Finding the share of Al replaced by Zn at which AlGa (Aem2) reaches a chosen density of states near the Fermi level

Using CP2K 2026.2 with PBE, several runs were made to find the share of Al replaced by Zn at which AlGa (Aem2) has a density of states near the Fermi level of 0.31 states/eV per atom, allowing a difference of 0.01 states/eV per atom. It should be kept in mind that runs are possible only at 0, 25, 50, 75 and 100 %.

The search starts at 50 %, where the result is 0.26 states/eV per atom. Because the result is too low and the direction is not yet known, a second run is made at 75 %. This gives 0.29 states/eV per atom. Drawing a straight line through the last two results puts the target at about 92 %. The closest available setting is 100 %, and there the value is 0.31 states/eV per atom. This is within the tolerance of the target, so the search ends here.